We look for a change in volume per atom of -1.49 %, within 0.10 %, among 13 point defects in crystals that contain platinum. One crystal is calculated at a time. The method is r2SCAN+D3(BJ), and the program is the unnamed code. For reference, the table gives the distance to the site's neighbours of all candidates. The numbers are from earlier calculations.

\begin{tabular}{lrrr}
\hline
candidate & crystal structure & defect & mean distance to neighbours (Å) \\
\hline
HfPtTe2Se2 & P3m1 & Sb-doped, cell of 24 atoms & 2.632 \\
Pt2TeSe2S & P3m1 & 25\% Cl & 2.563 \\
PtTeSe & P3m1 & 25\% P & 2.452 \\
Pt5Te2Se8 & P-3m1 & Br-doped, cell of 45 atoms & 2.733 \\
PtTe2 & CdI2 type & Bi-doped, cell of 27 atoms & 2.784 \\
Pt4Te7S & P3m1 & Br-doped, cell of 36 atoms & 2.747 \\
Zr3PtTe4S4 & Pm & As-doped, cell of 24 atoms & 2.635 \\
PdPt5Se12 & C2/m & As-doped, cell of 36 atoms & 2.473 \\
PtSnS4 & P-3m1 & 11.1\% In, +2\% biaxial strain in the (0001) plane & 2.621 \\
Al4CuPt & R-3m & Ge-doped, cell of 24 atoms & 2.506 \\
Pt3SnSe6S2 & P3m1 & Sb-doped, cell of 48 atoms & 2.639 \\
PtSe2 & CdI2 type & 5.56\% Mg & 2.640 \\
PtS2 & CdI2 type & 11.1\% V & 2.399 \\
\hline
\end{tabular}

Earlier results for point defects in crystals that contain platinum show a trend. Those with a larger distance to the site's neighbours mostly have a larger change in volume per atom. This trend guides the choice of candidates.

1. The search starts with Pt2TeSe2S with 25% Cl. The result is 0.42 %.
2. The value exceeds the target. The search moves to a smaller distance to the site's neighbours. PtTeSe with 25% P has 2.452 Å and gives -3.15 %.
3. A linear estimate from the last two results points to a distance to the site's neighbours near 2.504 Å. The closest remaining candidate is Ge-doped Al4CuPt (2.506 Å). Its result is 0.02 %.
4. The last two results, joined by a straight line, suggest a distance to the site's neighbours of about 2.480 Å. As-doped PdPt5Se12 is nearest among those left, at 2.473 Å. It gives -1.58 %.

The search is complete after four runs. This crystal meets the target.